The pressure that gives CsPbI3 (cubic perovskite) a chosen shortest interatomic distance

At which pressure does the shortest interatomic distance of CsPbI3 (cubic perovskite) reach 3.026 Å? A deviation of 0.040 Å is allowed. The runs use PBE in the unnamed plane-wave code. The settings at which a calculation may be performed are restricted to -2, -1, 0, 1.8, 4.2, 18, 30, 45 and 60 GPa.

A first calculation at 0 GPa gives 3.195 Å. So far the result was too high. It is known that pressure usually brings the atoms closer together. That pointed to 4.2 GPa as the next setting. The run gave 3.004 Å. This is within the tolerance. The search ends here.